The question here is at which pressure the volume per atom of Co3Pt (Cu3Au type) reaches 11.39 Å³, within 0.04 Å³. We answer it with PBEsol calculations in GPAW. Keep in mind that runs are possible only at 0, 5, 10, 15 and 20 GPa, and at no other setting.

The first run is at 0 GPa, and it gives 11.80 Å³.

Here the physics tells us where to go: pressure lowers the volume per atom. Our value is too high, so we step to 10 GPa and get 11.37 Å³.

This is close enough to 11.39 Å³, and we can stop after two runs.